**Finding the biaxial strain in the (0001) plane that gives MgCdTe2 (P3m1) a chosen volume per atom**

Using PBEsol in GPAW, we vary the biaxial strain in the (0001) plane for MgCdTe2 (P3m1) until its volume per atom comes to 33.878 Å³, within 0.060 Å³. Runs are possible only at the following settings: -1.6, -0.8, 0, +0.8 and +1.6 %.

The search begins with a run at +1.6 %, which gives 34.222 Å³.

The current result is too high. We know that stretching a crystal usually gives it more volume, so we move to +0.8 %, and the value there is 33.915 Å³.

This meets the target of 33.878 Å³ within the tolerance, so no further runs are needed. In total the search took two runs.